Al4C3 (R-3m): finding the right shear strain between [1-100] and [11-20] for a target band gap

At which shear strain between [1-100] and [11-20] does the band gap of Al4C3 (R-3m) come to 1.05 eV, give or take 0.02 eV? We answer this with PBEsol runs in Quantum ESPRESSO. The available settings are limited to 0, +1.2, +2.4 and +3.6 %, and the answer must be sought among these.

Starting point 0 %, result 1.24 eV. Since the first run already used an extreme setting and its value was too high, the search can only move one way. +1.2 % is next and gives 1.15 eV. Going by a linear estimate, about +2.5 %. The nearest setting is +2.4 %, giving 1.05 eV. Close enough to 1.05 eV, so we're done.